The aim is to find the pressure that gives NaI (rock salt) a mean nearest-neighbour distance of 3.15 Å, within 0.01 Å. This is worked out with a series of calculations using r2SCAN in GPAW 26.7.0. Runs are possible at 0, 1, 2, 3 and 4 GPa, and at no other settings.

To begin with, a run at 3 GPa gives 3.10 Å. Physics gives a clear hint here, since pressure usually brings the atoms closer together. As the value so far is too low, the next step is 1 GPa, which yields 3.18 Å. A straight line through the last two runs reaches the target at about 1.8 GPa. The nearest available setting is 2 GPa, which gives 3.13 Å. No setting hits the target. The target of 3.15 Å lies between the results for 1 GPa and 2 GPa, two neighbouring settings, yet neither comes within the tolerance. The closest is 2 GPa, at 3.13 Å. A straight line between the two results would reach the target at about 1.6 GPa.